Finding the biaxial strain in its plane at which GeSnSe4 (single layer) has a given ionisation energy

The task is to find the biaxial strain in its plane at which GeSnSe4 (single layer) has an ionisation energy of 5.887 eV. A deviation of 0.010 eV is allowed. Each run is a calculation with PBE, done in VASP. Calculations are available only at 0, +0.8, +1.6 and +3.2 %.

At +1.6 %, the first calculation gives 5.964 eV. The value is above the target. We do not yet know the direction. A second run at +0.8 % gives 5.893 eV. The result lies within the tolerance. We are done after two runs.